This workflow looks for the strain along [100] under uniaxial stress that brings the band gap of Ta2O5 (C2/c) to 5.410 eV, allowing a deviation of 0.010 eV, and answers the question with GLLB-SC calculations in GPAW 26.7.0. Before these calculations, the crystal structures had been relaxed with a different method, HSE06. No runs can be made between the listed settings, which are 0, +0.75, +1.5 and +2.25 %.

The initial run is made at 0 % and returns 5.621 eV. With the starting setting at the edge of what is available and its result above the target, the search can only proceed in one direction. It moves to +0.75 %, where the calculation returns 5.550 eV.

From the last two points, a linear estimate places the target at roughly +2.23 %. The run at +2.25 %, the closest setting on offer, returns 5.410 eV. This meets the target within the allowed tolerance, and the search ends with three runs in total.